The task is to find the strain along [100] under uniaxial stress at which CdPb5Te6 (C2/m) has a volume per atom of 33.795 Å³. A deviation of 0.020 Å³ is allowed. Each run uses PET-MAD-S 1.6 in UPET 0.3.1. The runs are limited to -2, -1, 0, +1 and +2 %.

The first run is at 0 %. It gives 33.891 Å³.

So far the result is too high. Since stretching a crystal usually gives it more volume, we move to -2 %. The result is 33.672 Å³.

A straight line through the last two runs reaches the target at about -0.9 %. The nearest available setting is -1 %. It gives 33.782 Å³.

The tolerance is met. The search took three runs in total.